Target: a surface energy of 0.570 J/m² for CdGeAs2 (I-42d), with a tolerance of 0.002 J/m². The setting to vary is the thickness of a film with (110) faces, and the calculations use PBEsol in the unnamed plane-wave code. The settings available for the runs are 4.2, 8.4, 12.6 and 16.8 Å, and no others.

The first run, at 8.4 Å, gives 0.567 J/m². This falls short of the target. A second run at 4.2 Å shows how the value responds, giving 0.486 J/m².

The last step made things worse, so the next setting, 16.8 Å, lies on the other side. It gives 0.581 J/m². With 8.4 Å and 16.8 Å on either side of the target, we try 12.6 Å in between and get 0.571 J/m². That result is close enough to the target of 0.570 J/m², and we stop after four runs.